## A crystal with a set lattice parameter a, sought among crystals of space group I-4m2 that contain sulfur

Among 8 crystals of space group I-4m2 that contain sulfur, we seek one with a lattice parameter a of 4.116 Å (within 0.010 Å). Candidates are calculated singly, with SevenNet-l3i5+D3(BJ) in SevenNet 0.13.0, until one meets this.

The mean atomic mass is already known for every candidate and is listed in the table below.

| candidate | mean atomic mass (u) |
|---|---|
| Hg7Se2S5 | 123 |
| Mg5TeS4 | 38 |
| Mg3Se2S | 44 |
| Mg2CdHg2S5 | 72 |
| Zn5TeSe2S2 | 68 |
| Cd4PbSeS4 | 86 |
| Zn7Se2S5 | 55 |
| Mg7Se2S5 | 35 |

Within crystals of space group I-4m2 that contain sulfur, earlier calculations suggest that a higher mean atomic mass usually comes with a larger lattice parameter a. That tendency guides which candidate is tried next.

The search begins with Mg5TeS4, for which the calculation gives 4.095 Å. The result is below the target. We therefore move to a higher mean atomic mass and take Mg3Se2S (44 u), which gives 4.121 Å. This crystal meets the requirement, and the search is complete.